## Determination of the share of Cd replaced by Zn at which LiCdAs (half-Heusler) attains a target density

The share of Cd replaced by Zn at which the density of LiCdAs (half-Heusler) reaches 5.21 g/cm³, within 0.03 g/cm³, was sought by calculations at the PET-OMAD-S level with UPET 0.3.1. Calculations can be performed only at the following settings: 0, 25, 50, 75 and 100 %.

At 0 %, a value of 5.32 g/cm³ was obtained in the first run.

A value above the target was obtained in the first run, which used a setting at one end of the range. The search is therefore continued on the one remaining side, with 25 %. The result is 5.22 g/cm³.

This lies within the tolerance, and the search is ended.